**Finding the biaxial strain in the (001) plane at which Na2CaOF2 (P4/mmm) reaches a target in-plane stress**

The question addressed here is which biaxial strain in the (001) plane brings the in-plane stress of Na2CaOF2 (P4/mmm) to -1.12 GPa, to within 0.10 GPa, and it is answered by a series of PBEsol calculations with VASP 6.6.1. Within the present set of calculations, the setting can take only the values -1, -0.5, +0.5 and +1 %, and values in between are not accessible.

The first run, at -0.5 %, gives -0.55 GPa. As the current result is too high and more stretching needs more tensile stress, the search continues on the side this indicates, with -1 %. That run gives -1.13 GPa. Since this falls inside the tolerance, the search ends, after two runs in total.